Picking a crystal by its shear modulus among crystals that contain lead

Take 12 crystals that contain lead. We're looking for a shear modulus of 6.1 GPa, to within 1.0 GPa. We compute one candidate at a time, with PET-OMAD-S in UPET.

We already know the volume per atom of each candidate from earlier calculations. Here they are.

| candidate | volume per atom (Å³) |
|---|---|
| CaPb2Bi2 (P-3m1) | 34.6 |
| PbSe (rock salt) | 28.4 |
| GePb4C3 (Amm2) | 21.4 |
| GeSnPb3C3 (Cm) | 20.5 |
| Pb3SeS2 (Immm) | 26.6 |
| Y6AlPbC2 (P4/mmm) | 22.8 |
| CdPb4Te2Se3 (Cm) | 29.0 |
| Ge2Pb2C (Cm) | 23.1 |
| Zn4SiPb3As8 (C2) | 25.0 |
| Ge2Pb5C3 (R3m) | 22.8 |
| GeSn2Pb4C (P-4m2) | 30.9 |
| Cu2HgPbSeS3 (Cc) | 22.3 |

Earlier results for crystals that contain lead show a pattern. Those with a larger volume per atom mostly have a lower shear modulus. We use that to pick the next candidate.

We start with Cu2HgPbSeS3. Its shear modulus comes out at 16.0 GPa. Too high. So next we want a larger volume per atom. That's Zn4SiPb3As8, at 25.0 Å³. It gives 23.7 GPa. With Zn4SiPb3As8 we drifted away from the target. So there's more to it than the volume per atom. Let's continue. With the value above the target, we turned to CdPb4Te2Se3, whose volume per atom is larger at 29.0 Å³, giving 22.9 GPa. Above target. Next is CaPb2Bi2, whose volume per atom is larger, at 34.6 Å³. We get 5.4 GPa. That is within the tolerance of the target. So we have found it, after four runs.